Among 16 crystals that contain zirconium, we look for one whose volume per atom comes to 10.74 Å³, allowing 0.40 Å³ either way. We calculate the volume per atom with PBE in the unnamed code, one crystal at a time.

The following table gives the mean atomic mass of each candidate. These values are known before the search begins.

| candidate | structure | mean atomic mass (u) |
|---|---|---|
| ZrTiSi3Ge | C2 | 49 |
| ZrHfGe2O8 | Pmmm | 45 |
| Zr2Pb2N3Cl3 | Pmm2 | 75 |
| Zr3HfO8 | C2/m | 48 |
| BaSr2Zr2SnO9 | Cmmm | 51 |
| Zr3TiAl3Si | Pm | 54 |
| ZrNbN2 | P4/mmm | 53 |
| ZrMoN2 | P-3m1 | 54 |
| ZrSiGe2O8 | Pmmm | 33 |
| ZrNiPtSi2 | I-4m2 | 80 |
| ZrHf3O8 | P4/mmm | 63 |
| ZrGeTe4 | Cmc2_1 | 112 |
| ZrTi2N3 | Immm | 38 |
| ZrVSi2 | Pmmm | 50 |
| Zr2Si3C5 | P3m1 | 33 |
| ZrTa2NbN4 | P3m1 | 75 |

Earlier calculations on crystals that contain zirconium show a trend that guides our choice: crystals of this kind with a higher mean atomic mass mostly have a larger volume per atom. First we take ZrVSi2, for which the volume per atom is 15.58 Å³. Since the value exceeds the target, the next candidate should have a lower mean atomic mass. The calculation for ZrSiGe2O8, whose mean atomic mass is 33 u, gives 10.31 Å³. Too low, so next comes ZrTi2N3 with a higher mean atomic mass of 38 u, giving 10.51 Å³. That is within the tolerance, which means we have found the crystal we wanted.